Setting the strain along [1-100] under uniaxial stress to reach a target volume per atom in MgCd4Te5 (R3m)

We sought the strain along [1-100] under uniaxial stress at which the volume per atom of MgCd4Te5 (R3m) reaches 35.13 Å³, within 0.01 Å³. The volume per atom was calculated with r2SCAN in the unnamed plane-wave code. Only 0, +0.75, +1.5 and +2.25 % are available as settings for the runs.

Starting at 0 %, we obtain 34.96 Å³.

It is known that stretching a crystal usually gives it more volume. The result so far was too low, so the next setting was +1.5 %. This gave 35.13 Å³. This is within the tolerance, and the search ends.